Among 11 crystals of three elements, I looked for one with an entropy at 298 K of 24.7 J/(K·mol of atoms) (within 0.9 J/(K·mol of atoms)), calculating the candidates one after another with PET-OMAD-S in UPET. The table below gives the mean atomic mass of each candidate, which is already available.

```
candidate	structure	mean atomic mass (u)
AgSbTe2	R-3m	121.21
Ni2SiGe3	Pn-3m	60.56
In2SbP	P-4m2	95.59
In2BP3	I-4m2	55.56
LiNi2P2	I4/mmm	37.25
Ti3PbB	Pm-3m	72.32
CdNi3C	Pm-3m	60.10
BPO4	I-4	17.63
NbFeAs	half-Heusler	74.56
Cd3SnSe4	P4/mmm	96.48
Y4CuIr3	Im-3m	124.48
```

Earlier results for crystals of three elements show that those with a higher mean atomic mass mostly have a higher entropy at 298 K, which helps guide the choice of the next candidate. Ti3PbB was calculated first and gives an entropy at 298 K of 27.1 J/(K·mol of atoms). Being too high, this calls for a candidate with a mean atomic mass that is lower. Ni2SiGe3, at 60.56 u, gives 30.1 J/(K·mol of atoms). This is a step away from the target for Ni2SiGe3, which the rule of thumb did not predict, so the mean atomic mass is not the whole story. The search continues with the remaining candidates. Being too high, this calls for a candidate with a mean atomic mass that is lower. In2BP3, at 55.56 u, gives 26.3 J/(K·mol of atoms). As the result lies above the target, the search continues with LiNi2P2, where the mean atomic mass is lower at 37.25 u, and obtains 24.9 J/(K·mol of atoms). Since this meets the target value 24.7 J/(K·mol of atoms), the search is finished.